Crystals that contain oxygen: selection by minimum direct gap

The aim is to find, among 10 crystals that contain oxygen, one with a minimum direct gap of 2.220 eV to within 0.100 eV. Candidates are calculated one after another using WC in PySCF. The geometries come from an earlier relaxation with PBEsol. The mean atomic mass is already known for every candidate and is listed below.

| candidate | structure | mean atomic mass (u) |
|---|---|---|
| BaTiO3 | P4mm | 46.6 |
| SrTiO3 | cubic perovskite | 36.7 |
| TiSnO3 | cubic perovskite | 42.9 |
| SrHfO3 | R3m | 62.8 |
| TiSnO3 | P4mm | 42.9 |
| KSrCO3F | P-6m2 | 29.4 |
| GeO2 | P3_121 | 34.9 |
| SiO2 | P3_221 | 20.0 |
| SnSiO4 | C222_1 | 35.1 |
| GaInCu2O4 | P-3m1 | 47.0 |

For crystals that contain oxygen, earlier results indicate that the minimum direct gap is mostly smaller where the mean atomic mass is higher. This trend guides the choice.

For the first candidate, GeO2, the minimum direct gap comes out as 3.379 eV.

Since the result exceeds the target, the next candidate is TiSnO3 (cubic perovskite), with a higher mean atomic mass of 42.9 u. Its result is 0.978 eV.

According to a linear estimate from the last two results, the target corresponds to a mean atomic mass of about 38.8 u. The nearest remaining candidate is SrTiO3, at 36.7 u, which yields 2.176 eV.

In total three runs were needed to find the crystal that was looked for.